This search looks for the pressure at which ZrTiGe2O6 (P4/mmm) has a change in volume per atom of −2.3 %, within 0.2 %. Each run uses PBE in Quantum ESPRESSO. Runs are available only at 2, 4, 6 and 8 GPa.

The first setting is 8 GPa. It gives −4.4 %. The starting setting was the most extreme one available. Its value fell short of the target. Settings on the far side do not exist, so the search moved the other way. With 6 GPa, the value is −3.4 %.

The last two runs, joined by a straight line, point to about 3.8 GPa. The next run is at 4 GPa, the nearest setting. It gives −2.3 %. No further runs are needed. The tolerance is met.